Here we search for the strain along [010] under uniaxial stress that brings the minimum direct gap of CdSnO3 (C2/m) to 0.74 eV, to within 0.01 eV. Each trial is a calculation with PBE in VASP. Only -2.4, -1.2, 0, +1.2 and +2.4 % are available as settings for the runs, and any answer must be chosen from among them.

A first run at −1.2 % gives us 0.69 eV. This is too low, but from a single run we cannot yet tell which way to go, so we make a second run at 0 %. It gives 0.72 eV. From a linear estimate based on the latest two runs, the target should be reached at about +0.8 %. We choose +1.2 % as the nearest setting and obtain 0.74 eV. That result is close enough to the target, 0.74 eV, and the search ends after three runs.